**Finding the pressure at which HgGeO3 (R32) reaches a target mean nearest-neighbour distance**

Calculations with LDA in CP2K are used to locate the pressure at which HgGeO3 (R32) has a mean nearest-neighbour distance of 1.9353 Å, within 0.0020 Å. Calculations are available only at 0, 3, 6 and 12 GPa.

The initial run is made at 3 GPa and gives 1.9588 Å.
So far the value is too high. It is known that pressure usually brings the atoms closer together. The next run accordingly used 12 GPa and obtained 1.9344 Å.
This satisfies the tolerance around the target 1.9353 Å, and the search concludes after two runs.